# Identifying a crystal with a specified maximum zone-centre phonon frequency without LO shift among crystals of three elements

We looked for a maximum zone-centre phonon frequency without LO shift of 277.5 cm⁻¹, within 20.0 cm⁻¹, among 15 crystals of three elements. One candidate at a time was calculated with MACE-MPA-0 in MACE. The table below lists the mean nearest-neighbour distance of each candidate, taken from earlier calculations.

```
candidate            mean nearest-neighbour distance (Å)
Nb2WMo2 (Fmm2)                                      2.74
TiTaGe (I4/mmm)                                     2.66
Mn3W3B4 (Amm2)                                      2.10
Ta2NbC3 (I4/mmm)                                    2.23
Rh6WMo (P-6m2)                                      2.71
Ti2NbN3 (C2/m)                                      2.12
Ni3PtGe4 (Pm)                                       2.40
Al2CoCu3 (P4mm)                                     2.49
Sc5CoSb3 (P6_3/mcm)                                 2.79
In2AsP (F-43m)                                      2.61
Nb3VC2 (P3m1)                                       2.15
Pt4SiGe (P-6m2)                                     2.57
Cr2AlB (P6_3/mmc)                                   2.17
TaNbW3 (I4mm)                                       2.77
CoCu2Ag (Pmmm)                                      2.56
```

Earlier results for crystals of three elements show that those with a larger mean nearest-neighbour distance mostly have a lower maximum zone-centre phonon frequency without LO shift. This trend guides the choice of candidates. Ti2NbN3 was calculated first and gave a maximum zone-centre phonon frequency without LO shift of 561.4 cm⁻¹. To lower the result, the next candidate needed a larger mean nearest-neighbour distance. CoCu2Ag, with 2.56 Å, gave 216.2 cm⁻¹. A linear estimate from the last two results places the target near a mean nearest-neighbour distance of 2.48 Å. The closest remaining candidate is Al2CoCu3 (2.49 Å), which gave 286.2 cm⁻¹. It is therefore the crystal that was looked for. The search required three runs.